**Finding the biaxial strain in the (010) plane that gives NbWCN (Pmm2) a set maximum zone-centre phonon frequency without LO shift**

Using r2SCAN in the unnamed plane-wave code, we searched for the biaxial strain in the (010) plane giving a maximum zone-centre phonon frequency without LO shift of 685 cm⁻¹ for NbWCN (Pmm2), to within 4 cm⁻¹. Only the settings -4.5, -3, -1.5 and 0 % were accessible to the calculations.

The first run, at 0 %, gave 664 cm⁻¹. With the first run at one end of the range and its value too low, the remaining settings all lay on one side. We ran -3 % next and obtained 709 cm⁻¹.

A straight line through the last two runs reached the target at about -1.4 %. The nearest available setting was -1.5 %, which gave 685 cm⁻¹. This met the target of 685 cm⁻¹ within the tolerance after three runs in total.